### Search for the biaxial strain in its plane that gives GeSnBi4Te8 (single layer) the wanted band gap

Using GPAW with r2SCAN, a series of runs for GeSnBi4Te8 (single layer) was made to locate the biaxial strain in its plane that gives a band gap of 0.71 eV to within 0.01 eV. Runs are restricted to 0, +1.2, +2.4 and +3.6 %.

Starting at +1.2 %, the calculation yields 0.79 eV. One value that is too high does not indicate how the setting should change, so +2.4 % is tried next and gives 0.71 eV. With this value inside the tolerance, the search is complete.